This search looks for the strain along [1-100] under uniaxial stress that gives NaLiTa2O6 (R3) a volume per atom of 11.95 Å³. The tolerance is 0.02 Å³. Each run uses MACE-MPA-0 in MACE 0.3.16. Settings are fixed in advance. They are -3, -1.5, 0, +1.5 and +3 %, and runs are possible at these only.

The first run is at 0 %. It gives 11.72 Å³. So far the result is too low. Since stretching a crystal usually gives it more volume, the search moves to +1.5 %. That run gives 11.83 Å³. The last two runs suggest, on a straight line, a setting of about +3.1 %. The nearest available one is +3 %. At +3 %, the value is 11.95 Å³. The result meets the target of 11.95 Å³ within the tolerance. The search stops after three runs.